This section describes a search over 13 films with (010) faces. The target is an ionisation energy of 5.5 eV, with a tolerance of 0.1 eV, and each ionisation energy is computed with r2SCAN in VASP 6.6.1, one candidate at a time. We start from results that are already available. Earlier calculations give the following values of mean nearest-neighbour distance for the candidates.

```
candidate       crystal structure    film  mean nearest-neighbour distance (Å)
Cd2Pb3Se5(010)               C2/m  12.0 Å                                 2.81
GeSnO4(010)                  Cmmm  13.3 Å                                 1.93
Al2GaAs3(010)                Imm2   6.1 Å                                 2.44
SiGeO4(010)                    Pc  14.2 Å                                 1.64
In2O3(010)                   Pbcn  11.1 Å                                 2.12
Al2GaAs2P(010)               Imm2  17.8 Å                                 2.39
MgHf2O5(010)                 Cmcm  10.3 Å                                 1.97
AlGaInAs3(010)               Imm2  10.3 Å                                 2.48
ZnCdSeS(010)               Pmc2_1  14.1 Å                                 2.42
Ca2GeSn(010)                 Amm2   4.6 Å                                 2.89
Zn5HgTe6(010)                  Cm  13.0 Å                                 2.63
Ga4Sb3As(010)                  Cm  10.6 Å                                 2.54
Al2GaAsP2(010)               Imm2   7.8 Å                                 2.35
```

In films with (010) faces, as earlier results show, the ionisation energy mostly decreases as the mean nearest-neighbour distance becomes larger. This served as our guide in the search.

We start with AlGaInAs3(010), which gives 5.2 eV. The last result falls short, so we go to Al2GaAs2P(010), where the mean nearest-neighbour distance is smaller (2.39 Å). The calculation gives 5.5 eV. This crystal is the one the search was after. Finding it took two runs in total.